**Crystals that contain cadmium: selection by volume per atom**

Search among 11 crystals that contain cadmium for a volume per atom of 22.079 Å³ (tolerance 0.400 Å³). Each candidate run separately, MS0 in VASP 6.6.1. Mean atomic mass of each candidate, already known:

| candidate | mean atomic mass (u) |
|---|---|
| CdTe (P3_121) | 120 |
| Mg3Cd2O5 (R-3m) | 38 |
| InCd2CuSe4 (I-42m) | 90 |
| Zn2Cd2TeS3 (P3m1) | 72 |
| MgCdGe (half-Heusler) | 70 |
| Cd4Se3S (P-43m) | 90 |
| InCd2AgSe4 (I-42m) | 95 |
| CdTe (zinc blende) | 120 |
| InCd2AuSe4 (I-42m) | 107 |
| LiInCd2Se4 (I-42m) | 83 |
| NaInCd2Se4 (I-42m) | 85 |

The choice of candidates relies on earlier results for crystals that contain cadmium, in which a higher mean atomic mass has mostly come with a larger volume per atom. Began with InCd2AgSe4, which gives 28.515 Å³. Above target, so lower mean atomic mass next: MgCdGe, mean atomic mass 70 u, gives 21.968 Å³. This is the crystal sought. Search closed.